Here's the question. We have 12 crystals that contain gallium. Which one has a Debye temperature of 400.54 K, within 20.00 K? We calculate the Debye temperature with PET-MAD-S 1.6+D3(BJ) in UPET, one candidate at a time. We already know the mean nearest-neighbour distance of each candidate from earlier calculations. Here they are.

```
candidate          mean nearest-neighbour distance (Å)
AlGa3Bi2As2 (Cm)                                 2.525
Al2Ga2InN5 (Cm)                                  1.917
GaAsS4 (I-4)                                     2.197
AlGaInAs3 (P3m1)                                 2.471
GaCu2BSe4 (I-4)                                  2.201
Sc4GaN5 (I4/mmm)                                 2.168
Al2Ga2InSb5 (Cm)                                 2.664
GaInSb2 (P-4m2)                                  2.701
GaIn4Sb4P (Cm)                                   2.641
GaInAs2 (P-4m2)                                  2.506
AlGa3In2AsP5 (P1)                                2.393
Y3AlGa3InN8 (Pm)                                 2.005
```

Earlier results for crystals that contain gallium show a pattern. Those with a larger mean nearest-neighbour distance mostly have a lower Debye temperature. We use that to pick the next candidate.

For AlGaInAs3, the Debye temperature is 301.69 K. That's our starting point. The value is too low, so we move to a smaller mean nearest-neighbour distance. We take AlGa3In2AsP5 (2.393 Å) and get 361.23 K. Too low. So next we want a smaller mean nearest-neighbour distance. That's GaAsS4, at 2.197 Å. It gives 265.62 K. That's the wrong way for GaAsS4, even though the rule of thumb said otherwise. So the mean nearest-neighbour distance isn't everything. The search goes on. As the result is too low, Y3AlGa3InN8 is calculated next, its mean nearest-neighbour distance of 2.005 Å being smaller. It yields 407.73 K. Good. This is the crystal we wanted.